Among 12 crystals that contain phosphorus, the crystal with a density of 4.17 g/cm³, within 0.10 g/cm³, was searched for by calculating candidates individually with r2SCAN in the unnamed code. The following table gives the known mean atomic mass of each candidate.

| candidate | structure | mean atomic mass (u) |
|---|---|---|
| SiSnP2 | I-42d | 52.19 |
| MgAu2P | Cmcm | 112.30 |
| Ga5As4P | Cm | 67.93 |
| Be2Pb2AsP3 | R3m | 75.03 |
| In3SbAsP | Pmm2 | 95.35 |
| SrRh2P2 | I4/mmm | 71.08 |
| Al2PN | Pmn2_1 | 24.74 |
| Al3Ga2In3As2P6 | P1 | 56.28 |
| K4PBr | R-3m | 44.54 |
| Al2Ga2As3P | Fmm2 | 56.14 |
| In6SbAsP4 | Cm | 84.12 |
| Ga2SbP | Pmc2_1 | 73.05 |

Among crystals that contain phosphorus, earlier results show that a higher mean atomic mass generally goes with a higher density. This trend guided the choice of candidates. The first candidate, In3SbAsP, gave a density of 5.35 g/cm³. The result lies above the target. The next candidate, In6SbAsP4, has a lower mean atomic mass (84.12 u) and gave 5.06 g/cm³. A straight line through the last two results places the target at a mean atomic mass of about 49.66 u. Of the remaining candidates, SiSnP2 (52.19 u) comes closest, and it gave 3.99 g/cm³. Linear estimation from the two most recent results points to a mean atomic mass of about 57.56 u. Among the remaining crystals, Al3Ga2In3As2P6, with 56.28 u, is closest and gave 4.08 g/cm³. This crystal thus satisfies the target of 4.17 g/cm³ and concludes the search.